## Finding the right pressure for a chosen density in MoC (WC type)

At which pressure does the density of MoC (WC type) reach 9.04 g/cm³, within 0.01 g/cm³? Calculations with PBEsol in VASP 6.6.1 can answer this. Runs were possible at a fixed set of settings only. These were 0, 2.5, 5 and 10 GPa.

A first calculation at 0 GPa gives 8.81 g/cm³. It is known that pressure raises the density. With the value too low, the search turns to 5 GPa. The result there is 8.93 g/cm³. Fitting a straight line to the last two runs gives about 9.6 GPa. So the next run is at 10 GPa. It gives 9.04 g/cm³. That is within the tolerance, and the search ends.

For reference, the table shows each run from the search above, in the order they were made.

```
pressure (GPa)  density (g/cm³)
0                          8.81
5                          8.93
10                         9.04
```